I wanted to find the strain along [100] under uniaxial stress at which OsSbS (P2_1/c) had a mean nearest-neighbour distance of 2.461 Å, to within 0.001 Å, and ran SevenNet-l3i5 calculations in SevenNet to find it. The set of settings open to calculation was 0, +1.5, +3 and +4.5 %, and nothing else.

The first run, at 0 %, gave 2.449 Å. Since stretching a crystal usually moves its atoms apart and the current value was too low, the next run went to +1.5 %. That run gave 2.456 Å. The last two runs, joined by a straight line, pointed to about +2.6 %. The closest setting I could use was +3 %, and it gave 2.461 Å. The result was within the tolerance, which ended the search after three runs.